We determine, with PBEsol calculations in the unnamed code, the strain along [001] under uniaxial stress that brings the mean nearest-neighbour distance of Ni3PdSi4 (Pm) to 2.294 Å within 0.001 Å. Calculations are available only at -1.2, 0, +1.2 and +2.4 %.

The first run, at 0 %, gives 2.297 Å. It is known that stretching a crystal usually moves its atoms apart. With the value so far too high, the search moves to −1.2 %, which yields 2.293 Å. With this result inside the tolerance, the search is complete after two runs. An exact value of 2.294 Å corresponds, by interpolation between the runs, to about −0.90 %.